At what pressure is the lattice parameter a of NiICl (R3m) equal to 3.68 Å, within 0.01 Å? We answer with PBE+D3(BJ) runs in VASP 6.6.1. Only the settings 0, 1, 2 and 4 GPa can be used for runs.

The first run, at 0 GPa, gives 3.71 Å. Because pressure usually shortens the lattice parameters, a result that is too high calls for 2 GPa next. It gives 3.65 Å. Drawing a straight line through the last two points puts the target near 1.0 GPa. We run the nearest setting, 1 GPa, and get 3.68 Å. This lies within the tolerance, so the search ends after three runs.